The aim was to find the share of Sb replaced by As at which the bulk modulus of Al3GaSb4 (P-43m) reached 58.5 GPa, within 1.0 GPa. This was answered with PBEsol calculations in GPAW. No runs were possible between or beyond the listed settings, which were 0, 25, 50, 75 and 100 %.

At 75 %, the first run gave 67.0 GPa. The result exceeded the target, but a single run gave no direction. A second run at 100 % gave 73.7 GPa. From the last two runs, a linear estimate pointed to about 43 %. At 50 %, the nearest setting available, the result was 61.4 GPa. The last step had gone the right way but not far enough, so the next run was made further on, at 25 %. It gave 56.6 GPa. Between the neighbouring settings 25 % and 50 % the result passed through 58.5 GPa, but no available setting came within the tolerance. The closest result, 56.6 GPa, came from 25 %. A linear estimate put the crossing at about 35 %.